The question is at which biaxial strain in the (0001) plane the mean nearest-neighbour distance of LiTaO3 (R3c) comes to 1.9364 Å, within 0.0020 Å. It was answered by calculations with PBE using VASP 6.6.1. Only the values -2.4, -1.2, 0, +1.2 and +2.4 % can be sampled in the calculations.

The calculation at 0 %, the first of the series, gave 1.9560 Å.

Because stretching a crystal usually moves its atoms apart, a value that is too high indicates on which side the next setting should lie. Accordingly, −1.2 % was tried, with a result of 1.9456 Å.

According to a straight line through the two latest results, the target lies at about −2.3 %. At −2.4 %, the nearest possible setting, 1.9357 Å was obtained.

As this falls within the tolerance, no further settings were examined.